The aim is to find the pressure at which the lattice parameter c of CdHgS2 (P3m1) reaches 6.6302 Å, within 0.0080 Å. This is determined by a series of LDA calculations in VASP. Within this study, a crystal can be evaluated at 0, 2, 4 and 6 GPa only.

The first run, at 0 GPa, gives 6.6894 Å. So far the value is too high. It is known that pressure usually shortens the lattice parameters. The search therefore moves to 4 GPa, and the result is 6.5782 Å. A straight line through the last two results reaches the target at about 2.1 GPa. The nearest available setting, 2 GPa, gives 6.6296 Å. This is within the tolerance around the target, and no further runs are needed. The search required three runs in total.